To find out which biaxial strain in the (001) plane gives Na3ClO (Pm-3m) a mean nearest-neighbour distance of 2.438 Å, within 0.001 Å, we carry out a series of optB86b-vdW calculations in VASP. Calculations are available only at the following settings: 0, +0.5, +1 and +1.5 %.

The first run, at 0 %, gives 2.431 Å. With the result too low, we can rely on a simple physical fact: stretching a crystal usually moves its atoms apart. The setting that this suggests next is +1 %, and it gives 2.438 Å. This is within the tolerance, so the search ends here after two runs.